Electron affinity among single layers

This entry searches 10 single layers for an electron affinity of 4.10 eV, allowing a deviation of 0.06 eV. Each candidate is calculated separately with AM05 in Quantum ESPRESSO 7.5. Structural relaxation preceded these calculations and was carried out with PBE. The band gap of each candidate, known from earlier calculations, is listed in the table below.

```
candidate  band gap (eV)
MoSe2               1.46
CaMgCl4             5.42
Bi2Te3              1.05
Hf3Se5S             0.99
Mo3Se2S4            1.59
Sn2SeS              1.17
Sb2Te3              0.72
PtSnS4              1.22
MoS2                1.66
WMoS4               1.72
```

Earlier results for single layers show that those with a larger band gap mostly have a smaller electron affinity. This guides the choice of candidates. For PtSnS4, the first candidate, the calculation yields 4.81 eV. As the result exceeds the target, the next candidate should have a larger band gap. WMoS4, with 1.72 eV, gives 4.06 eV. This crystal therefore meets the requirement, and the search ends.